### How to search crystals that contain zinc for a target longitudinal speed of sound

Which of these 16 crystals that contain zinc has a longitudinal speed of sound of 6.4 km/s, to within 0.1 km/s? To find out, we calculate the longitudinal speed of sound for one candidate at a time, using PET-OMat-S in UPET 0.3.1. We already know the mean atomic mass of every candidate. It is shown in the table below.

| candidate | mean atomic mass (u) |
|---|---|
| ZnAu3 (Cu3Au type) | 164 |
| ZrZn3 (Cu3Au type) | 72 |
| Mg3ZnSe4 (P-43m) | 57 |
| Mg3ZnSi2 (Pn-3m) | 32 |
| HfZn2Al (P4/mmm) | 84 |
| ZnCd2C3N6 (C2/m) | 34 |
| ZnIn2S4 (Ama2) | 60 |
| Zn2Cd3TeS4 (I-4m2) | 72 |
| TiMnZnPb (Pmm2) | 94 |
| ZnIr3N (Pm-3m) | 131 |
| HfZn (CsCl type) | 122 |
| ZnAg2SiSe4 (I-4) | 78 |
| Mg3ZnCd2Te6 (P31m) | 94 |
| ZnIn2S4 (P-42m) | 60 |
| Zn2AlAgS4 (I-42m) | 49 |
| NbZn2Fe (P4/mmm) | 70 |

Earlier results for crystals that contain zinc show that those with a higher mean atomic mass mostly have a lower longitudinal speed of sound. We can use this to guide our choice among the candidates.

Our first choice is ZnAu3, and the calculation gives 3.1 km/s. Too low, so next comes Mg3ZnSi2 with a lower mean atomic mass of 32 u, giving 6.4 km/s. This lies close enough to 6.4 km/s, so the search ends with this crystal after two runs.